My question here is simple: what thickness of a film with (110) faces brings the ionisation energy of GaP (zinc blende) to 5.85 eV, give or take 0.01 eV? To find out, I ran r2SCAN calculations in GPAW 26.7.0. All structures were first relaxed with PBEsol, and the calculations start from those. The settings available to me were limited to 3.8, 7.7, 11.5 and 15.4 Å.

I began with 15.4 Å, which gives 5.58 eV. Because I had started at an extreme setting and fallen short, there was only one direction left to go. I moved to 7.7 Å and obtained 5.64 eV. The direction was right, the distance too short. At 3.8 Å, further on, I get 5.85 eV. This is within the tolerance, so the search is over.

The following table collects each of the runs mentioned so far, from first to last.

| thickness (Å) | ionisation energy (eV) |
|---|---|
| 15.4 | 5.58 |
| 7.7 | 5.64 |
| 3.8 | 5.85 |